To identify the biaxial strain in the (111) plane giving an in-plane stress of 4.4 GPa (tolerance 1.0 GPa) for Pd3Sn (Cu3Au type), we performed LDA calculations in the unnamed code at several settings. Runs are available at -3, -1.5, +1.5 and +3 % and at no other settings.

The first run, at -3 %, gives -12.3 GPa.

The value obtained so far is too low. Since more stretching needs more tensile stress, the next run was made at +1.5 %, which gives 4.4 GPa. With the target of 4.4 GPa now matched within the tolerance, the search ends after two runs.